Among 10 crystals of three elements, we want one whose bulk modulus comes to 316 GPa, within 10 GPa. Calculations run one candidate at a time with PET-OMat-S in UPET.

From earlier calculations, the volume per atom is already known for every candidate:

| candidate | volume per atom (Å³) |
|---|---|
| Fe7Co6Ni (P2/m) | 11.5 |
| Si3Ge2Sn (P3m1) | 23.8 |
| Co3NiSi2 (P2_1/m) | 10.7 |
| Mg2HgTe3 (Imm2) | 35.3 |
| Ta2W3N5 (P-6m2) | 10.6 |
| AgBiS (Pnma) | 29.0 |
| CoNiCu (C2/m) | 11.1 |
| Ge2SiN4 (Cc) | 11.0 |
| MnFe4Ni2 (R-3m) | 11.4 |
| Li2ZnGe (F-43m) | 14.6 |

For crystals of three elements, earlier calculations suggest that the volume per atom and the bulk modulus tend to move in opposite directions: a larger volume per atom mostly means a lower bulk modulus. That guides which candidate to try.

The search begins with Si3Ge2Sn. Its bulk modulus is 63 GPa. Below the target. Ta2W3N5 has a smaller volume per atom, 10.6 Å³, and gives 341 GPa. Following a straight line through the two latest results, we aim for a volume per atom of about 11.8 Å³. That points to Fe7Co6Ni (11.5 Å³), which gives 172 GPa. Too low a value calls for a smaller volume per atom. The candidate Co3NiSi2, with 10.7 Å³, is calculated next and gives 211 GPa. We are closing this search with no hit. Judging by the results so far and the rule we searched by, the volume per atom of the wanted crystal should lie between 10.6 Å³ and 10.7 Å³. None of the untried candidates has a volume per atom in that interval. The closest was Ta2W3N5, with 341 GPa.